## Selecting among crystals that contain barium a crystal with a prescribed maximum zone-centre phonon frequency without LO shift

From 11 crystals that contain barium, a crystal is to be identified whose maximum zone-centre phonon frequency without LO shift is 686.54 cm⁻¹, within 20.00 cm⁻¹. The maximum zone-centre phonon frequency without LO shift is obtained one candidate at a time from PBE calculations in CP2K. The values of volume per atom from earlier calculations are collected in the following table.

| candidate | volume per atom (Å³) |
|---|---|
| BaCaO2 (P-6m2) | 17.958 |
| BaHfFe2Si2 (P4mm) | 20.544 |
| BaTiS3 (R3m) | 23.002 |
| Ba2TiPbO6 (P4mm) | 15.309 |
| BaPbAsI (Pmm2) | 51.618 |
| BaCaZn2Ge2 (P-6m2) | 25.687 |
| Ba2HfTiS6 (Fm-3m) | 23.978 |
| BaPd2AsP (P4mm) | 22.098 |
| Ba2Si3 (Imm2) | 30.714 |
| Ba2HfPbO6 (P4/mmm) | 15.689 |
| Ba2IN (R-3m) | 32.648 |

Among crystals that contain barium, the maximum zone-centre phonon frequency without LO shift has in earlier results mostly fallen as the volume per atom rises, and the search is guided accordingly.

The first candidate is BaHfFe2Si2, whose maximum zone-centre phonon frequency without LO shift comes out as 397.76 cm⁻¹. To raise the result, the search moves to a smaller volume per atom: Ba2TiPbO6, with 15.309 Å³, gives 684.37 cm⁻¹. As this agrees with the target value of 686.54 cm⁻¹ within the tolerance, this crystal is the one sought.